At which biaxial strain in the (0001) plane does the band gap of GaAs (wurtzite) reach 0.27 eV, give or take 0.01 eV? Calculations with PBE in GPAW 26.7.0 can answer that. Only -3, -1.5, 0 and +3 % are available as settings for the runs.

The first run, at 0 %, gives 0.15 eV.

Since the result falls short and one run says nothing about the direction, we try −3 %, which gives 0.27 eV.

That is within the tolerance, so the search ends here after two runs.